For Fe2Ni (CdI2 type), the biaxial strain in the (11-20) plane was sought at which the volume per atom equals 10.909 Å³ to within 0.020 Å³, using UPET with PET-OMat-S. Of all conceivable settings, runs are possible only at -3, -2, -1 and 0 %.

The search was started at 0 %, where a value of 11.391 Å³ was obtained. It is known that stretching a crystal usually gives it more volume. Because the current value is too high, -2 % was chosen next, and it yielded 11.091 Å³. Joining the last two results by a straight line puts the target at roughly -3.2 %. At -3 %, the nearest available setting, the result was 10.919 Å³. This is within the tolerance of the target, and the search was ended after three runs.